For Si (P6_3/mmc), the strain along [0001] under uniaxial stress is sought at which the minimum direct gap amounts to 1.128 eV, with a tolerance of 0.010 eV. Calculations with LDA in GPAW 26.7.0 serve to find it. The settings open to calculation are restricted to 0, +0.8, +1.6 and +2.4 %.

A first calculation is made at 0 %, giving 0.986 eV. The first run was made at the outermost setting available, and the value it gave lies below the target. Only settings on one side therefore remain, and the next run is made at +1.6 %, which gives 1.134 eV. The tolerance is thereby met, and no further runs are needed. By interpolation between the calculated points, exactly 1.128 eV would be obtained at about +1.535 %.